### Search over biaxial strain in its plane for a chosen maximum zone-centre phonon frequency without LO shift of MoS2 (single layer)

This search looks for the biaxial strain in its plane at which the maximum zone-centre phonon frequency without LO shift of MoS2 (single layer) hits 479.2 cm⁻¹ to within 0.7 cm⁻¹, using PBEsol as implemented in VASP. Calculations can be done at -1.6, -0.8, 0, +0.8 and +1.6 %, and at no other setting.

A first calculation at +1.6 % yields 465.2 cm⁻¹. The first run sat at one end of the available range and came out too low, so only settings on one side remain. The next run uses +0.8 % and gives 469.2 cm⁻¹.

The value moved toward the target but did not reach it, so we push on to 0 %. The result is 472.6 cm⁻¹. From the last two runs, a straight line predicts the target at roughly -1.55 %. The nearest setting on offer is -1.6 %. It yields 478.9 cm⁻¹. That is close enough to 479.2 cm⁻¹ to count, so the search ends after four runs.

The table below collects every run mentioned so far, kept in the order it was carried out.

```
strain (%)  max. phonon at Γ, no LO shift (cm⁻¹)
1.6                                        465.2
0.8                                        469.2
0                                          472.6
-1.6                                       478.9
```